This page records a search for the thickness of a film with (110) faces that brings the band gap of Li2O (antifluorite) to 3.826 eV (tolerance 0.020 eV), using PBE+D3(BJ) as implemented in SIESTA 5.4.2. Runs can be carried out at 4.9, 8.2, 11.5 and 14.7 Å and at no other settings.

The value obtained at 11.5 Å, the starting point, is 3.793 eV. The value is too low. To establish which way to move, a further run is made at 14.7 Å, with the result 3.833 eV. This result is close enough to the target, within the stated tolerance, and the search ends at this point.